The biaxial strain in the (0001) plane at which Co2Ni3Pd (P3m1) has a volume per atom of 11.674 Å³ (tolerance 0.040 Å³) is determined from a series of PET-OMat-S calculations with UPET. Calculations are available only at -4.5, -3, -1.5 and 0 %.

The first run, at -4.5 %, gives 10.911 Å³. It is known that stretching a crystal usually gives it more volume. As the value so far is too low, the search continued with -1.5 %. The result was 11.444 Å³.

By a linear estimate from the two latest runs, the target lies at about -0.2 %. The run is made at 0 %, the nearest possible setting, and gives 11.696 Å³. This is within the tolerance of the target, and the search ends.

The table below gives every run in chronological order.

| strain (%) | volume per atom (Å³) |
|---|---|
| -4.5 | 10.911 |
| -1.5 | 11.444 |
| 0 | 11.696 |